## Matching a required mean nearest-neighbour distance within crystals of space group P-1 that contain nitrogen

For 11 crystals of space group P-1 that contain nitrogen I look for a mean nearest-neighbour distance of 1.228 Å, allowing 0.009 Å. The mean nearest-neighbour distance is calculated in the unnamed plane-wave code with rVV10, one candidate after another.

I list the candidates with their mean atomic mass, which is known in advance.

| candidate | mean atomic mass (u) |
|---|---|
| H13C16NO2 | 7.9 |
| SnH22C16Br6N2F2 | 17.9 |
| Se3C4N5 | 29.6 |
| H12C22SN2O2 | 9.4 |
| ZnH14C14N2Cl2O | 10.7 |
| H6C14SN2OF2 | 11.1 |
| H2C9S2I2N2 | 26.8 |
| H2C9S2N2Cl2 | 16.1 |
| H5C5SN3 | 9.9 |
| HgH14C14N2Cl2O | 14.6 |
| CdH14C14N2Cl2O | 12.0 |

In earlier results for crystals of space group P-1 that contain nitrogen, crystals with a higher mean atomic mass mostly had a larger mean nearest-neighbour distance. I rely on this when picking the next candidate.

HgH14C14N2Cl2O comes first and gives 1.262 Å.

The value exceeds the target. Next comes CdH14C14N2Cl2O, with a lower mean atomic mass of 12.0 u, and it gives 1.261 Å.

To bring the value down I take H5C5SN3, whose mean atomic mass of 9.9 u is lower. It yields 1.192 Å.

The linear estimate through the last two points is a mean atomic mass of 11.0 u. The nearest candidate still open is H6C14SN2OF2, with 11.1 u. The result is 1.249 Å.

That is too high, so I turn to a crystal with a lower mean atomic mass: ZnH14C14N2Cl2O, whose mean atomic mass is 10.7 u. It gives 1.243 Å.

The search ends without a match. From the results so far and the rule that guided the search, the wanted crystal should have a mean atomic mass between 9.9 u and 10.7 u, but none of the untried candidates falls in that range. The closest result was that of ZnH14C14N2Cl2O, at 1.243 Å.